**Searching among crystals that contain fluorine for a target refractive index**

The task is to find, among 9 crystals that contain fluorine, a crystal with a refractive index of 1.43, within 0.01. Candidates are calculated one after another with PBE in VASP. Earlier calculations give the band gap for each candidate, as shown below.

| candidate | band gap (eV) |
|---|---|
| RbMgF3 (cubic perovskite) | 6.943 |
| LiHF2 (R-3m) | 8.076 |
| K2PtF6 (P-3m1) | 2.493 |
| YF3 (ReO3 type) | 7.185 |
| LuF3 (P-3m1) | 7.451 |
| RbAlF4 (P4/mbm) | 6.921 |
| CsRbClF (P4mm) | 4.781 |
| Na4Br3F (Pm-3m) | 4.163 |
| TlF (zinc blende) | 3.178 |

Earlier results for crystals that contain fluorine show that those with a larger band gap mostly have a lower refractive index. This guides the choice of the next candidate.

We begin with K2PtF6, which gives 1.52. This is too high, so a crystal with a larger band gap is chosen next: Na4Br3F, with a band gap of 4.163 eV. It gives 1.61. For Na4Br3F, the value moved away from the target, contrary to the rule of thumb. Evidently the band gap does not decide the outcome alone, and the search goes on. Since the value lies above the target, YF3 follows, with its larger band gap of 7.185 eV. It yields 1.40. A linear estimate from the last two results suggests a band gap of about 6.753 eV. The closest remaining candidate is RbAlF4, at 6.921 eV, which yields 1.43. This crystal is therefore the one that was sought, and the search ends here.